## Setting the volume per atom of Ba2ZrTiO6 (P4/mmm) by adjusting the biaxial strain in the (110) plane

The question here is at which biaxial strain in the (110) plane the volume per atom of Ba2ZrTiO6 (P4/mmm) reaches 14.3 Å³, to within 0.1 Å³. We answer it with SevenNet-0+D3(BJ) calculations in SevenNet. The set of possible runs is fixed: -3, -1.5, 0, +1.5 and +3 %.

We start at 0 %, which gives 14.0 Å³. The value so far is too low. Since stretching a crystal usually gives it more volume, the next run moves to +3 %, which gives 14.6 Å³.

On a straight line through the two most recent points, the target would be met at about +1.5 %. The closest available setting, +1.5 %, gives 14.3 Å³. This meets the target of 14.3 Å³ within the tolerance, so no further runs are needed.